**Determination of the biaxial strain in the (001) plane that yields a target volume per atom in SnS (rock salt)**

The aim is to identify the biaxial strain in the (001) plane for which SnS (rock salt) exhibits a volume per atom of 23.3 Å³ within 0.1 Å³. The calculations employ PBEsol as implemented in VASP 6.6.1. Runs could be performed exclusively at -1, 0, +1 and +2 %, and no intermediate settings were considered.

An initial calculation at 0 % yields 23.6 Å³.
The current value is too high. As stretching a crystal usually gives it more volume, the appropriate next setting is -1 %, for which the calculation returned 23.2 Å³.
The result agrees with the target of 23.3 Å³ within the tolerance, which concludes the search.